To find out at which biaxial strain in the (0001) plane the in-plane stress of Nb5P6 (P6_3/mcm) equals -3.8 GPa to within 0.4 GPa, a series of PBEsol calculations was run in VASP. Only the settings -1.5, -0.75, +0.75 and +1.5 % were available for the runs.

A first run was made at +1.5 % and gave 3.4 GPa. It is known that more stretching needs more tensile stress. As the current value was too high, this pointed towards -0.75 %, and that run returned -1.8 GPa. A linear estimate from the last two runs puts the target near -1.62 %, so I chose the nearest available setting, -1.5 %, where the result is -3.6 GPa. As this falls within the allowed deviation from -3.8 GPa, the search stopped here, having taken three runs in total.